InSn (I-4m2): setting the mean nearest-neighbour distance by way of the share of Sn replaced by Pb

Using PBEsol in the unnamed code, we look for the share of Sn replaced by Pb that brings the mean nearest-neighbour distance of InSn (I-4m2) to 3.0177 Å, within 0.0010 Å. We're limited here, because the only settings available for a run are 0, 25, 50, 75 and 100 %.

Beginning at 25 %, the result is 3.0152 Å. We're too low, and we need a second point to see the trend, so we run at 50 %. The result is 3.0155 Å. The last step helped but fell short, so the next run is at 100 %, further along. It gives 3.0916 Å. The target is somewhere between 50 % and 100 %. We pick 75 %, which lies between them, and that gives 3.0210 Å. No available setting reaches the target. Between 50 % and 75 %, which are neighbours, the results straddle 3.0177 Å without either landing within the tolerance. The closer result belongs to 50 %, at 3.0155 Å, and if we draw a straight line between the two points, the target falls at about 60 %.